**The volume per atom of ScTaPb2O6 (Amm2) as a function of biaxial strain in the (010) plane**

Target: a volume per atom of 13.586 Å³ for ScTaPb2O6 (Amm2), within 0.030 Å³. Setting: biaxial strain in the (010) plane. Method: PBEsol in the unnamed code. Calculations are available only at 0, +1.2, +2.4 and +3.6 %.

The search begins at +3.6 %, with a result of 14.276 Å³. Because stretching a crystal usually gives it more volume, a result that is too high points to +1.2 %. That setting gives 13.820 Å³.

A straight line through the last two runs reaches the target at about 0.0 %. The nearest available setting is 0 %. It gives 13.602 Å³. The result lies within the tolerance. The search ends after three runs.